The aim is the pressure at which Al2In2Sb3As (Imm2) has a lattice parameter b of 5.797 Å (tolerance 0.002 Å). Runs were done with PBEsol in SIESTA 5.4.2. Only 0, 0.5, 1 and 2 GPa can be run, and nothing in between.

The initial calculation at 0 GPa gives 5.822 Å. The last value is too high, and pressure usually shortens the lattice parameters. The next setting is therefore 0.5 GPa, with a result of 5.811 Å.

The last two runs, joined by a straight line, reach the target at roughly 1.14 GPa. At 1 GPa, the nearest possible setting, the result is 5.798 Å. This meets the target within the tolerance. Total: three runs.